**Adjustment of biaxial strain in the (001) plane for a prescribed strain normal to the plane of TiCo (CsCl type)**

Sought: the biaxial strain in the (001) plane that gives TiCo (CsCl type) a strain normal to the plane of -1.1 %, within 0.1 %. All runs were made with PET-OMat-S in UPET. No settings other than -1.5, -0.75, +0.75 and +1.5 % were considered in the calculations.

The search is started at -1.5 %, where 1.7 % is obtained.

The next run used -0.75 %, which gave 0.8 %. This setting was chosen on the side indicated by physics, since a crystal that is stretched in a plane usually gets thinner across it and the preceding value was too high.

A linear estimate through the last two results gives about +0.83 %. The closest available setting, +0.75 %, is used next and yields -0.7 %.

A straight line through the last two runs reaches the target at about +1.15 %. The nearest available setting is +1.5 %, which gives -1.4 %.

The closest result, -1.4 %, was obtained with +1.5 %, but it lies outside the tolerance, as does the result for the other neighbouring setting. Of the two settings, +0.75 % and +1.5 %, neither reaches -1.1 %, which lies between their results. Linear interpolation gives about +1.18 %.